**Screening single layers for a target in-plane Young's modulus**

Problem: which of 9 single layers has an in-plane Young's modulus of 24 N/m, to within 1 N/m? We calculate the in-plane Young's modulus with PET-OMAD-S in UPET, one candidate at a time. The table below lists the mean nearest-neighbour distance for each candidate, taken from earlier calculations.

```
candidate	mean nearest-neighbour distance (Å)
SnBiSbTe4	3.0565
Ga2TeSe	2.4985
Ge2BrN	2.1654
TiSe2	2.5339
Ga3In3Te3Se2S	2.5809
In2TeSe	2.7340
CdBr2	2.7717
Al2TeSe	2.5486
W2MoSe6	2.5200
```

What we know from single layers is that a larger mean nearest-neighbour distance tends to come with a lower in-plane Young's modulus. The choice of candidates follows from this. For TiSe2, the first crystal we calculate, the in-plane Young's modulus is 54 N/m. The value exceeds the target, so CdBr2, with a larger mean nearest-neighbour distance of 2.7717 Å, comes next and gives 24 N/m. This crystal matches the target of 24 N/m, and the search ends after two runs.